### Screening crystals of two elements for a target Debye temperature

This search looks for a crystal with a Debye temperature of 356.3 K, within 20.0 K, among 10 crystals of two elements. Each candidate in turn gets an AM05 calculation in VASP 6.6.1. Earlier calculations give the volume per atom of each candidate, as listed below.

```json
[
  {"candidate": "Mg2Ge (antifluorite)", "volume per atom (Å³)": 21.619},
  {"candidate": "WS3 (ReO3 type)", "volume per atom (Å³)": 24.941},
  {"candidate": "WO3 (ReO3 type)", "volume per atom (Å³)": 13.811},
  {"candidate": "NiAu3 (Cu3Au type)", "volume per atom (Å³)": 15.306},
  {"candidate": "LaB6 (Pm-3m)", "volume per atom (Å³)": 10.063},
  {"candidate": "BeS (zinc blende)", "volume per atom (Å³)": 14.254},
  {"candidate": "In2Pd (P4/mmm)", "volume per atom (Å³)": 20.798},
  {"candidate": "CaB6 (Pm-3m)", "volume per atom (Å³)": 10.081},
  {"candidate": "WSe3 (ReO3 type)", "volume per atom (Å³)": 29.215},
  {"candidate": "CdSe (zinc blende)", "volume per atom (Å³)": 28.546}
]
```

The search draws on earlier results for crystals of two elements, which show that a larger volume per atom mostly comes with a lower Debye temperature.

We start with CdSe, which gives 185.7 K. Too low, so we turn to WS3, whose volume per atom of 24.941 Å³ is smaller. It gives 349.6 K. This meets the target of 356.3 K, and the search stops after two runs.